**Matching a wanted maximum zone-centre phonon frequency without LO shift among crystals of space group Pmn2_1**

The question is which of 15 crystals of space group Pmn2_1 has a maximum zone-centre phonon frequency without LO shift of 574.51 cm⁻¹, within 20.00 cm⁻¹. The maximum zone-centre phonon frequency without LO shift is calculated with PET-OMAD-S in UPET, for one candidate at a time. Below, the mean nearest-neighbour distance of each candidate is given. All values stem from earlier calculations.

```
candidate   mean nearest-neighbour distance (Å)
ZnCu2PbS4                                2.3125
GaInS2                                   2.4230
IrSbS                                    2.4479
GaAgHg2S4                                2.3761
HfTiN                                    2.1214
ZrPtSi2                                  2.5709
ZrTiN                                    2.1351
Ga2AsP                                   2.3758
MgCdGe2O6                                1.9515
HfPtGe2                                  2.6090
BaSrCa2Sn2                               3.2941
AuRhGe2                                  2.4815
VWC                                      2.0347
MgHf2CdO6                                2.0815
GaHO2                                    1.3803
```

Earlier work on crystals of space group Pmn2_1 gives a rule. A larger mean nearest-neighbour distance mostly means a lower maximum zone-centre phonon frequency without LO shift. The search follows this rule.

1. The search begins with GaAgHg2S4, which gives 337.33 cm⁻¹.
2. Since this is too low, ZrTiN is chosen next. Its mean nearest-neighbour distance, 2.1351 Å, is smaller. It gives 580.14 cm⁻¹.

So this crystal meets the target of 574.51 cm⁻¹. The search stops.